With PET-OMat-S in UPET, the Debye temperature of 10 crystals that contain molybdenum is calculated in turn to find one within 10.0 K of 595.7 K. Known values of volume per atom from earlier calculations:

```
candidate  structure  volume per atom (Å³)
WMoSi3Ge        Amm2                  14.0
Al2MoO6        P-31m                   9.5
NbRuMo2      Heusler                  15.9
Ta5MoN6        P-6m2                  10.8
MoSiC2           R3m                  11.6
Ti5Al10Mo       P4mm                  15.8
Ti3Cu7Mo3        R3m                  13.7
Ta2VMoP4          Pm                  15.2
IrMoSiGe        Pmm2                  14.3
ZrWMo2N4       P-3m1                  10.6
```

Among crystals that contain molybdenum, a larger volume per atom mostly goes with lower values of Debye temperature, according to earlier results. The search uses this.

1. For Ti3Cu7Mo3, the first candidate, the Debye temperature is 331.9 K.
2. That is too low, so a crystal with a smaller volume per atom comes next: ZrWMo2N4, with 10.6 Å³. It gives 668.5 K.
3. By a straight line through the last two points, the target lies at a volume per atom near 11.3 Å³. The closest candidate left, MoSiC2 at 11.6 Å³, yields 523.4 K.
4. The last two results, joined by a straight line, suggest a volume per atom of about 11.1 Å³. Among the rest, Ta5MoN6 (10.8 Å³) is nearest. It gives 574.4 K.

After four runs, the search ends without a match. The volume per atom sought lies between 10.6 Å³ and 10.8 Å³, and none of the remaining candidates has a value there. The nearest was Ta5MoN6's, at 574.4 K.